The task is to find the strain along [0001] under uniaxial stress that gives GaN (wurtzite) a bulk modulus of 201.2 GPa. The result may differ from the target by 0.8 GPa. Each run uses PBEsol in Quantum ESPRESSO 7.5. The available settings are limited to -3.6, -2.4, -1.2 and 0 %.

The search starts at 0 %. The result is 190.1 GPa. The first run was made at a setting at one end of the range, and its value was too low, so only settings on one side remain. The next run therefore uses -2.4 %, which gives 201.7 GPa. The result falls inside the tolerance. The search is complete. If we interpolate between the runs, exactly 201.2 GPa corresponds to about -2.30 %.